**Adjustment of the maximum zone-centre phonon frequency without LO shift of ZnCdSeS (P3m1) through the strain along [0001] under uniaxial stress**

The strain along [0001] under uniaxial stress at which the maximum zone-centre phonon frequency without LO shift of ZnCdSeS (P3m1) reaches 279 cm⁻¹, within 1 cm⁻¹, is determined from calculations with PBEsol in GPAW. Runs can be carried out at 0, +1.2, +2.4 and +3.6 % and at no other settings.

Starting at +1.2 %, the calculation yields 274 cm⁻¹.
A second run is required because the first value lies below the target and a single point does not indicate the direction. At +3.6 %, 264 cm⁻¹ is obtained.
The last two runs define a straight line that meets the target near 0.0 %. The closest setting that can be used is 0 %, which gives 279 cm⁻¹.
This is within the tolerance of the target, 279 cm⁻¹, and the search was ended after three runs.